Biaxial strain in the (001) plane as a handle on the mean nearest-neighbour distance of Mg3Zn2CdO6 (Cm)

For Mg3Zn2CdO6 (Cm), the task is to tune the biaxial strain in the (001) plane until the mean nearest-neighbour distance is 1.9992 Å to within 0.0010 Å. The calculations were done with PBE in VASP. Only -2, -1, 0, +1 and +2 % are available as settings for the runs, so intermediate values can't be checked directly.

The first run, at 0 %, gives 2.0094 Å.

The current value is too high, and stretching a crystal usually moves its atoms apart. That makes -1 % the sensible next step. It gave 2.0044 Å.

Drawing a straight line through the last two results puts the target at roughly -2.0 %. The closest available setting, -2 %, gives 1.9988 Å.

Good enough, as it's inside the tolerance, and the search ends there.